At what pressure does the lattice parameter a of Sr3CrN3 (P6_3/m) come to 7.4576 Å, within 0.0200 Å? This is answered by calculations with PET-OMat-S, carried out in UPET 0.3.1. Within this data set, results can only be looked up at 0, 2.5, 5 and 10 GPa.

At 2.5 GPa, the first calculation gives 7.7165 Å. Because pressure usually shortens the lattice parameters, a value that is too high tells us which side to search next. The next setting is 5 GPa, with a result of 7.6082 Å. A straight line through the last two runs reaches the target at about 8.5 GPa. The nearest available setting is 10 GPa, which gives 7.4467 Å. Since this falls within the tolerance, the search is complete.

For reference, every run mentioned so far is collected in the following table in the order it was carried out.

```
pressure (GPa)   a (Å)
2.5             7.7165
5               7.6082
10              7.4467
```